## What biaxial strain in the (001) plane gives GaInAsP (Cm) the density we want?

At which biaxial strain in the (001) plane does the density of GaInAsP (Cm) reach 5.029 g/cm³, give or take 0.007 g/cm³? Calculations with PET-MAD-S 1.6 in UPET 0.3.1 can answer that. Results can be obtained for -2.25, -1.5, -0.75 and 0 % and nothing in between.

To begin with, a run at 0 % gives 4.992 g/cm³.

Physics gives a clear hint here, since stretching a crystal usually lowers its density. As the value so far is too low, the next step is -1.5 %, which yields 5.077 g/cm³.

The linear estimate from the last two runs is about -0.65 %. The nearest setting to that is -0.75 %, and the run there gives 5.031 g/cm³.

With this result inside the tolerance, the search is complete after three runs.

The table below lists every run described above, in the order in which they were made.

\begin{tabular}{lr}
\hline
strain (\%) & density (g/cm³) \\
\hline
0 & 4.992 \\
-1.5 & 5.077 \\
-0.75 & 5.031 \\
\hline
\end{tabular}